In this section I look for the thickness of a hydrogen-capped film with (001) faces that brings the minimum direct gap of Si (diamond) to 1.99 eV, within 0.10 eV, with calculations done in GPAW 26.7.0 at the HSE06@PBE level. The crystal structures used here had already been relaxed with PBE before these calculations were carried out. Only the settings 4.1, 9.6, 15 and 20.5 Å were available for the runs.

At 4.1 Å, the first calculation gives 3.39 eV.

Run one used an end setting and came out too high. That leaves settings on one side only. Next is 9.6 Å, which gives 1.99 eV. This meets the target: at 9.6 Å the result is 1.99 eV, after two runs in total.